Volume per atom of Ba2HfTiO6 (Pmm2) as a function of biaxial strain in the (010) plane

Target for Ba2HfTiO6 (Pmm2): volume per atom of 13.53 Å³, tolerance 0.06 Å³. The setting varied is biaxial strain in the (010) plane. Calculations use PBEsol in VASP 6.6.1. Runs are possible only at -3, -1.5, 0, +1.5 and +3 %.

Run 1: +1.5 %, result 13.82 Å³. As stretching a crystal usually gives it more volume, a value that is too high calls for a step toward −1.5 %. That run gives 13.24 Å³. The last two runs put the target at about 0.0 % on a straight line. The closest setting, 0 %, gives 13.53 Å³. The target is met within tolerance after three runs. No further runs.